**Strain along [010] under uniaxial stress required for a chosen mean nearest-neighbour distance in CdSn2O3 (C2/m)**

Target: a mean nearest-neighbour distance of 2.158 Å for CdSn2O3 (C2/m), to within 0.001 Å, by varying the strain along [010] under uniaxial stress. Calculations were done with PET-OMAD-S in UPET 0.3.1. The settings open to us are limited to -2.4, -1.2, 0, +1.2 and +2.4 %.

The run at −1.2 % comes out at 2.161 Å.

Stretching a crystal usually moves its atoms apart, as is well established. With the value too high, the search moves to −2.4 % and obtains 2.156 Å. 2.158 Å falls between the results for −2.4 % and −1.2 %, two adjacent settings, but neither result is within the tolerance, so no setting qualifies. The best is −2.4 %, with 2.156 Å. A straight line between them meets the target at roughly −1.9 %.